Among 11 crystals that contain magnesium, the task is to find a crystal whose volume per atom is 8.6 Å³ to within 0.6 Å³. The volume per atom is calculated with optB88-vdW, in SIESTA, candidate by candidate.

The candidates are listed below with their mean atomic mass, which is already known.

| candidate | mean atomic mass (u) |
|---|---|
| Mg2Cu3O5 (Imm2) | 31.92 |
| Mg2ZnO3 (P-3m1) | 27.00 |
| Mg2ZnCl6 (C2/m) | 36.30 |
| Mg6SbAs3 (Cm) | 49.24 |
| Mg2TiO4 (spinel) | 22.92 |
| Mg2H2O3 (P-3m1) | 14.09 |
| K2MgF4 (I4/mmm) | 25.50 |
| MgGeO3 (R-3) | 28.99 |
| Mg4SiSnO8 (F-43m) | 26.57 |
| Mg2OsH6 (Fm-3m) | 27.21 |
| CaMgSn2 (P4/mmm) | 75.45 |

Earlier results suggest that, within crystals that contain magnesium, the volume per atom is mostly larger where the mean atomic mass is higher. This informs the next choice.

Candidate one is Mg4SiSnO8: 10.8 Å³. Above target. Next is Mg2TiO4, whose mean atomic mass is lower, at 22.92 u. It returns 10.8 Å³. Too high, so the search moves to a lower mean atomic mass and takes Mg2H2O3, with 14.09 u. The result is 8.7 Å³. That matches the target of 8.6 Å³ within the tolerance, so this is the crystal looked for, found after three runs.